I ask which of 11 crystals that contain tin has a band gap of 0.883 eV, within 0.060 eV, and calculate the band gap one candidate at a time with PBEsol in VASP. The geometries come from an earlier relaxation with PBE, not from the method used for the properties.

I use the known mean atomic mass of the candidates, given below, to guide the search.

| candidate | structure | mean atomic mass (u) |
|---|---|---|
| ZnPtSn8 | C222 | 121.0 |
| Cs2RbSn3I9 | P-3m1 | 123.3 |
| GeSnC2 | P6_3mc | 53.8 |
| In3Ni2Cu2Sn | Pmm2 | 88.5 |
| SiSn | I-4m2 | 73.4 |
| BaSnF6 | R-3 | 46.3 |
| MgSnPb4Te6 | P-3m1 | 144.8 |
| SiSn3C4 | Amm2 | 54.0 |
| Ni2Ru2Si2GeSn | Pm | 70.9 |
| Rb2SnBr3Cl3 | Fmm2 | 70.6 |
| CuAuSn2 | P-3m1 | 124.5 |

For crystals that contain tin, earlier results indicate that the band gap is mostly smaller where the mean atomic mass is higher. This guides my choice. For the first candidate, Cs2RbSn3I9, the calculation gives 0.406 eV. The value lies below the target, so I select ZnPtSn8, with a lower mean atomic mass of 121.0 u. I find 0.000 eV. Contrary to the rule of thumb, ZnPtSn8 lies further from the target, which shows that the mean atomic mass alone does not decide the outcome. Since the value is too low, the next candidate should have a lower mean atomic mass. I take SiSn (73.4 u), which yields 0.000 eV. The result falls short of the target. I therefore choose SiSn3C4, whose mean atomic mass is lower at 54.0 u, and obtain 0.858 eV. This crystal is the one sought, as its value is close enough to 0.883 eV to meet the tolerance.